This section looks at the lattice parameter a of Sr2CaTi3O9 (P4/mmm). We look for the pressure where it equals 3.8740 Å, within 0.0020 Å. All runs use rigid-ion Morse in LAMMPS 22 Jul 2025. The runs are limited to 0, 1.5, 3, 4.5 and 6 GPa.

At 0 GPa, the first run gives 3.8972 Å. The value so far is too high. We know that pressure usually shortens the lattice parameters. So the next run used 3 GPa. It gave 3.8754 Å. This result is within the tolerance. The search took two runs in total.